# Locating the biaxial strain in the (0001) plane that yields a desired minimum optical phonon frequency for YSi2 (P6/mmm)

This section locates the biaxial strain in the (0001) plane at which the calculated minimum optical phonon frequency of YSi2 (P6/mmm) equals 145 cm⁻¹, within 1 cm⁻¹. All runs use PBEsol in Quantum ESPRESSO 7.5. Runs can be carried out only at 0, +1, +2 and +3 %, with no intermediate settings.

At 0 %, the initial calculation yields 137 cm⁻¹. The first run used a setting at one end of the available range and gave a value below the target, so only settings on one side remain. The next run, at +2 %, gives 152 cm⁻¹. From a straight line through the last two runs, the target lies near +1.1 %. Running at the nearest setting, +1 %, yields 145 cm⁻¹. This value falls inside the tolerance, which concludes the search.